Which of 8 crystals of the CsCl type that contain zinc reaches an elastic constant C12 of 45.9 GPa, within 4.0 GPa? To answer this, the elastic constant C12 is computed with MACE-MPA-0 in MACE 0.3.16 for one candidate at a time.

The following table gives the volume per atom of the candidates, taken from calculations made earlier.

\begin{tabular}{lr}
\hline
candidate & volume per atom (Å³) \\
\hline
TiZn & 15.5 \\
YZn & 22.9 \\
LaZn & 26.7 \\
ZnNi & 12.1 \\
ZnRe & 14.1 \\
ZnAg & 16.1 \\
ZnCu & 13.0 \\
ZnAu & 16.2 \\
\hline
\end{tabular}

In earlier results for crystals of the CsCl type that contain zinc, crystals whose volume per atom is larger mostly have an elastic constant C12 that is lower, which serves as a guide for the selection. For LaZn, the first crystal calculated, the elastic constant C12 is 35.0 GPa. Since the result lies below the target, a crystal with a smaller volume per atom is taken next: YZn, at 22.9 Å³, which gives 43.7 GPa. The result matches the target of 45.9 GPa within the tolerance, so the search stops with this crystal.